# Controlling the in-plane stress of Sc4InN5 (C2/m) with the biaxial strain in the (001) plane: a worked exercise

Our target is an in-plane stress of −7.2 GPa for Sc4InN5 (C2/m), with a tolerance of 0.7 GPa. The quantity to vary is the biaxial strain in the (001) plane. Calculations are done with PET-MAD-S 1.6 in UPET 0.3.1. The calculations are limited to the settings -1.6, -0.8, +0.8 and +1.6 %.

The first run is at +0.8 %. It gives 3.1 GPa. We have a value that is too high. It is known that more stretching needs more tensile stress. That points the search toward −1.6 %. With −1.6 % we obtain −7.2 GPa. This is within the tolerance. The search ends here.